Among 11 sheets that contain sulfur, one with an electron affinity of 3.2 eV (tolerance 0.1 eV) is sought. Candidates are calculated one by one using PBE+D3(BJ) in VASP. Earlier calculations give the following values of band gap for the candidates.

```
candidate	form	band gap (eV)
ZrHf4S10	2 layers	1.07
TiS2	3 layers	0.00
ZrHf2Se2S4	single layer	0.80
HfS3	3 layers	1.03
MgAl2S4	single layer	2.14
ZrTiSn2S8	single layer	0.85
ZnGa2S4	single layer	1.26
In2S3	parallel, S over a deeper S	0.84
Ti2Sn3S10	single layer	0.87
Sb2SeSI2	single layer	1.70
Zr2PtSnS8	2 layers	1.15
```

The choice of candidates follows a trend seen earlier for sheets that contain sulfur. Where the band gap is larger, the electron affinity is mostly smaller.

First candidate: In2S3. Calculated electron affinity: 5.8 eV. The result is too high. Sb2SeSI2, with a larger band gap (1.70 eV), follows and gives 4.3 eV. Too high. Moving to a larger band gap, MgAl2S4 (2.14 eV) is calculated and yields 3.2 eV. This is the crystal that was looked for, and the search ends.